# Crystals that contain niobium screened by Fermi velocity

The question was which of 12 crystals that contain niobium had a Fermi velocity of 8.3 ×10⁵ m/s, within 0.2 ×10⁵ m/s. It was answered by PBEsol calculations in SIESTA 5.4.2, one candidate after another. The structures used here had first been relaxed with r2SCAN. The table below gives the known mean atomic mass of each candidate.

| candidate | structure | mean atomic mass (u) |
|---|---|---|
| ZrNbCu2 | Amm2 | 77.81 |
| Nb2CuRu | P4/mmm | 87.61 |
| NbGe2 | I4/mmm | 79.39 |
| NbWSi2 | R-3m | 83.23 |
| TiNbC2 | R-3m | 41.20 |
| NbN | NiAs type | 53.46 |
| NbAg3 | Cu3Au type | 104.13 |
| NbAlRhMo | P4mm | 79.69 |
| NbAlRhRu | P4mm | 80.97 |
| Nb3Al | Immm | 76.43 |
| ZrNbZn2 | Amm2 | 78.72 |
| NbB2 | P6/mmm | 38.18 |

The choice of the next candidate was guided by earlier results for crystals that contain niobium: in these, a higher mean atomic mass was mostly found together with a lower Fermi velocity. NbAlRhMo was taken as the first candidate. Its Fermi velocity was 2.8 ×10⁵ m/s. Since the value was too low, NbB2 was calculated next, as its mean atomic mass of 38.18 u was lower. The result was 8.2 ×10⁵ m/s. The search ended here, since this crystal was the one being looked for.